Which of 10 crystals that contain aluminium has a band gap of 1.306 eV, within 0.100 eV, is determined with PBEsol in VASP 6.6.1, the band gap being calculated for one candidate at a time. The mean nearest-neighbour distance of each candidate is known from earlier calculations and is listed below.

| candidate | structure | mean nearest-neighbour distance (Å) |
|---|---|---|
| AlGa2BN4 | Amm2 | 1.74 |
| Sc2AlIn3N6 | Amm2 | 2.17 |
| Al4SiSnO10 | Amm2 | 1.83 |
| Li2AlGaO4 | Pmn2_1 | 1.83 |
| TiNbAl3Co3 | P-4m2 | 2.61 |
| Al2Ga3Sb3N2 | Imm2 | 2.16 |
| Al2Ga5Sb4As3 | R3m | 2.53 |
| AlGa5As6 | Pm | 2.45 |
| Al3PtRhIr | P4mm | 2.60 |
| Al3Cu | Cu3Au type | 2.75 |

It is known from earlier results for crystals that contain aluminium that the band gap is mostly smaller when the mean nearest-neighbour distance is larger. The search is directed accordingly.

As the first candidate, Al2Ga5Sb4As3 is calculated, and its band gap comes out as 0.000 eV. The result falls short of the target, and a candidate with a smaller mean nearest-neighbour distance is therefore chosen, namely Sc2AlIn3N6 (2.17 Å). It yields 1.268 eV. This crystal is therefore the one sought, and the search is ended.